I wanted to find, among 11 crystals of space group P-4m2, one with an effective electron mass of 0.85 mₑ give or take 0.03 mₑ. Each candidate was calculated in turn with r2SCAN in VASP.

Earlier calculations give the minimum direct gap of each candidate, listed in the table below.

| candidate | minimum direct gap (eV) |
|---|---|
| InBN2 | 1.121 |
| LiIn3Sb2Te2 | 0.575 |
| KMgScN2 | 2.764 |
| ZnCdSe2 | 1.294 |
| Zr2NiPtGe2 | 0.836 |
| LaTaO4 | 3.051 |
| Zn3CdO4 | 0.640 |
| ZrGeO4 | 1.683 |
| NaIn3P2Te2 | 0.869 |
| KIn3P2Te2 | 0.760 |
| LiIn3P2Te2 | 1.129 |

I chose the next candidate using a trend from earlier results: for crystals of space group P-4m2, a larger minimum direct gap mostly means a larger effective electron mass.

First I calculated KIn3P2Te2 and got 0.13 mₑ. To bring the value up, KMgScN2 is chosen for its larger minimum direct gap (2.764 eV). Result: 0.42 mₑ. That is too low. The next candidate has a larger minimum direct gap. It is LaTaO4, at 3.051 eV, and it gives 0.85 mₑ. This crystal is the one I was searching for.